Identification of a crystal with a given defect formation energy among oxygen vacancies

The question considered here is which of 12 oxygen vacancies has a defect formation energy of 5.88 eV, within 0.10 eV. The defect formation energy is calculated for one candidate at a time with PBEsol in Quantum ESPRESSO.

The table below gives, for each candidate, the maximum shift of a host atom obtained in earlier calculations.

```
candidate,crystal structure,defect,max. shift of a host atom (Å)
NaNO2,Imm2,"O vacancy, cell of 31 atoms",0.632
K2TaNbO6,P4/mmm,"O vacancy (next to 2 Nb), cell of 29 atoms",0.173
Zn5CdO6,R3,"O vacancy (site 2 of 4), cell of 23 atoms",0.455
MgZnO2,P3m1,"O vacancy (next to 1 Mg and 3 Zn), cell of 35 atoms",0.230
Zn2Al3GaO8,R-3m,"O vacancy (next to 3 Al and 1 Zn), cell of 27 atoms",0.398
LaYO3,P3m1,"O vacancy (4-fold site), cell of 29 atoms",0.096
NaVO2,R-3m,"O vacancy, +1.5% biaxial strain in the (001) plane, cell of 35 atoms",0.067
ReW2O9,Cmmm,"O vacancy (site 2 of 4), cell of 23 atoms",0.359
Ba2HfTiO6,Amm2,"O vacancy (next to 1 Hf and 1 Ti), cell of 29 atoms",0.086
InGaZnO4,Imma,"O vacancy (next to 1 Ga, 2 In and 1 Zn), cell of 27 atoms",0.179
MgSiO3,C2/m,"O vacancy (next to 1 Mg and 2 Si), cell of 29 atoms",0.112
HfTiO4,C2/m,"O vacancy (site 2 of 4), cell of 35 atoms",0.120
```

Within oxygen vacancies, earlier calculations show that a lower defect formation energy mostly accompanies a larger maximum shift of a host atom. Candidates are chosen with this in mind.

1. For the O vacancy in LaYO3, the first candidate, the calculation yields 6.70 eV.
2. Being too high, this result points to a crystal with a larger maximum shift of a host atom. The choice falls on the O vacancy in MgZnO2 (0.230 Å), which yields 4.31 eV.
3. Drawing a straight line through the last two points, one expects the target at a maximum shift of a host atom of roughly 0.142 Å. The O vacancy in HfTiO4, with 0.120 Å, lies nearest to this and yields 5.87 eV.

The target is reached by the O vacancy in HfTiO4, with 5.87 eV. A total of three runs was needed.